The question is which biaxial strain in the (10-10) plane brings the volume per atom of MnCdAsCl (R3m) to 28.11 Å³, within 0.04 Å³. Calculations with PBE in VASP 6.6.1 answer it. Runs are possible only at -2, -1, 0, +1 and +2 %.

The first run, at 0 %, gives 27.66 Å³.

The value so far is too low. It is known that stretching a crystal usually gives it more volume. This points to +2 %. The run there gave 28.10 Å³. This is close enough to 28.11 Å³. The search is complete.